The objective was a Fermi velocity of 5.9 ×10⁵ m/s, within 0.1 ×10⁵ m/s, from one of 8 crystals that contain nickel. Candidates were calculated one after another in Quantum ESPRESSO 7.5 with TPSS. The structures were not relaxed in these runs. They had been relaxed earlier with PBE. Known values of the mean atomic mass for the candidates are tabulated below.

```
candidate  structure  mean atomic mass (u)
NiSi       CsCl type                  43.4
NiSi       rock salt                  43.4
NiPt          P4/mmm                 126.9
NiSi        P6_3/mmc                  43.4
NiSi       NiAs type                  43.4
Zn2NiPd       P4/mmm                  74.0
La2CoNi          R3m                  98.9
FeNiPt2       P4/mmm                 126.2
```

Previous results for crystals that contain nickel had shown that a higher mean atomic mass was mostly accompanied by a lower Fermi velocity, and the next pick was based on this. The search started with NiSi (NiAs type), which gave 7.0 ×10⁵ m/s. Too high. The next candidate, Zn2NiPd, had a higher mean atomic mass (74.0 u) and gave 5.9 ×10⁵ m/s. This crystal fulfilled the target, 5.9 ×10⁵ m/s, and the search ended after two runs.